Runs with PBEsol in GPAW 26.7.0 are used to determine the strain along [010] under uniaxial stress at which Zr3TiSi4 (Pm) has a volume per atom of 16.454 Å³, within 0.010 Å³. Runs can be carried out at -3, -2, -1 and 0 %, and nowhere in between.

A first run at 0 % yields 16.644 Å³.
At this stage the result is too high. It is known that stretching a crystal usually gives it more volume, so the search moved to -1 %, which gave 16.576 Å³.
On a linear estimate from the two latest runs, the target lies near -2.8 %. The nearest setting is -3 %, giving 16.448 Å³.
That is close enough to the target of 16.454 Å³, and the search stops after three runs.